Which of 12 crystals of space group P3m1 gives a bulk modulus of 179 GPa? We accept results within 5 GPa. Calculations use GFN1-xTB in tblite, one candidate at a time. For each candidate, the volume per atom is known from earlier calculations. The table lists these values.

```
candidate  volume per atom (Å³)
Si6Ge9Sn                 23.755
GaInP2                   24.117
Al6GaBAs8                20.855
Si5GeSn2                 24.729
Al2AsP                   21.448
TaSi3C4                  11.927
Si6GePb                  24.386
AlGaIn2P4                24.009
Al2GaAs3                 22.430
In4As3P                  27.661
SiC2                      9.434
TiSi4C5                  11.292
```

Earlier results for crystals of space group P3m1 show a trend. Those with a larger volume per atom mostly have a lower bulk modulus. We use this to guide the choice.

The first candidate is Al2GaAs3. Its bulk modulus comes out as 63 GPa.

The value falls short. TaSi3C4 has a smaller volume per atom, namely 11.927 Å³. We calculate it and get 179 GPa.

The result is close enough to the target. So this crystal is the one we wanted.